Using GLLB-SC as run in GPAW, calculations are performed for GaAlN2 (P3m1) at several values of the biaxial strain in the (0001) plane until its band gap lies within 0.002 eV of 4.220 eV. The crystal structures were not relaxed with the method used for the properties but, in a preceding step, with PBE. For this question, the available settings are -3, -2, -1 and 0 %. Runs at any setting in between cannot be made.

As a starting point, a run at −1 % yields 4.182 eV. With the value below the target and only one run available, it is not clear in which direction to proceed, so the setting is tried at −3 % as well. This gives 4.221 eV. This is close enough to the target to end the search, which took two runs in total.